Searching crystals of space group P3m1 for a given density

Which of 10 crystals of space group P3m1 has a density of 5.0 g/cm³, within 0.1 g/cm³? Candidates are calculated one at a time, using LDA in CP2K.

The table below gives the known mean atomic mass of each candidate.

| candidate | mean atomic mass (u) |
|---|---|
| Ni3Si5P | 38.61 |
| Ga2B3SbAs6 | 61.93 |
| Zn3Hg3Te5Se | 126.24 |
| Ga2InBiN2 | 81.88 |
| AlGa2N3 | 34.74 |
| GaInTeSe | 97.78 |
| Cd3SeS2 | 80.05 |
| Al3CoCu | 40.69 |
| Ga2BSbN2 | 50.01 |
| Si11C | 26.75 |

Earlier results cover crystals of space group P3m1. In these, the density is mostly higher where the mean atomic mass is higher. The search uses this as a guide.

1. The opening candidate, GaInTeSe, yields 5.7 g/cm³.
2. The value lies above the target. A candidate with a lower mean atomic mass is needed. Ga2InBiN2, at 81.88 u, gives 7.6 g/cm³.
3. The rule of thumb fails for Ga2InBiN2. The result moved away from the target. The mean atomic mass is only a partial guide. With the result too high, Si11C came next because of its lower mean atomic mass (26.75 u). It gave 2.5 g/cm³.
4. Fitting a straight line to the last two points gives a mean atomic mass of about 53.77 u. Ga2BSbN2, at 50.01 u, is the nearest match left. It yields 6.2 g/cm³.
5. By a linear estimate, the target lies near a mean atomic mass of 42.47 u. The next candidate is Al3CoCu (40.69 u), the closest left. It gives 5.0 g/cm³.

This is the crystal that was looked for. The search took five runs.